We look for the biaxial strain in the (0001) plane that gives YScAl2O6 (P-3m1) a minimum direct gap of 6.60 eV, within 0.01 eV. Each run is a PBEsol0 calculation in VASP 6.6.1. We did not relax the structures with the same method. The relaxation was done before, with PBE. The available settings are -3, -2, -1 and 0 %. No other values can be used.

We start at 0 %. The result is 6.45 eV. The first setting was at the edge of the range. Its result is too low. The remaining settings all lie on one side of it. Next comes -2 %, which gives 6.59 eV. The result is within the tolerance. The search is done.